Using r2SCAN in VASP 6.6.1, we search for the pressure that gives Rb12IBr10Cl (C2/m) a mean nearest-neighbour distance of 3.3450 Å, within 0.0090 Å. The settings available for the runs were 0, 1.5, 3 and 4.5 GPa, and no others.

Our first run is at 0 GPa, and it comes out at 3.5335 Å. The value so far is too high. Since pressure usually brings the atoms closer together, the next setting should lie on the side that corrects this, so we try 3 GPa, which gives 3.3938 Å. From the last two runs, a linear estimate gives about 4.0 GPa. We take the nearest available setting, 4.5 GPa, and obtain 3.3458 Å. This run, at 4.5 GPa, gives 3.3458 Å and meets the target, so we stop after three runs.

Below is the full list of runs from this part of the work, in chronological order.

\begin{tabular}{lr}
\hline
pressure (GPa) & mean nearest-neighbour distance (Å) \\
\hline
0 & 3.5335 \\
3 & 3.3938 \\
4.5 & 3.3458 \\
\hline
\end{tabular}